In this protocol the pressure is varied until the shortest interatomic distance of La2O3 (P-3m1), calculated with PBEsol in the unnamed code, matches 2.31 Å within 0.01 Å. Within the present set of calculations, the setting can take only the values 0, 3, 7, 15, 30 and 50 GPa, and values in between are not accessible.

Starting at 0 GPa, we obtain 2.35 Å. As the current result is too high and pressure usually brings the atoms closer together, the search continues on the side this indicates, with 7 GPa. That run gives 2.33 Å. The linear estimate from the last two runs places the target at roughly 14.0 GPa, so the next run is made at 15 GPa, the nearest setting available. It gives 2.31 Å. Since this falls inside the tolerance, the search ends, after three runs in total.

Below, the runs are listed one by one in the order in which they were made.

```
pressure (GPa)  shortest distance (Å)
0                                2.35
7                                2.33
15                               2.31
```